Among 11 crystals of space group Pa-3, the search looks for a mean nearest-neighbour distance of 2.484 Å, within 0.008 Å. Each candidate receives its own calculation with rev-vdW-DF2 in VASP.

For every candidate, the mean atomic mass is already known and appears in the table.

| candidate | mean atomic mass (u) |
|---|---|
| GeSe2 | 76.86 |
| N | 14.01 |
| WSe2 | 113.93 |
| CoTe2 | 104.71 |
| SiSe2 | 62.01 |
| CrSe2 | 69.98 |
| MoTe2 | 117.05 |
| MoSe2 | 84.63 |
| ReTe2 | 147.14 |
| MgSe2 | 60.75 |
| RuSe2 | 86.34 |

Earlier results for crystals of space group Pa-3 show that those with a higher mean atomic mass mostly have a larger mean nearest-neighbour distance. This guides the choice of candidates.

The search starts with CoTe2, whose mean nearest-neighbour distance comes out at 2.587 Å. Since the value lies above the target, the search picks RuSe2, whose mean atomic mass of 86.34 u is lower. It gives 2.485 Å. This matches the target of 2.484 Å, and the search ends after two runs.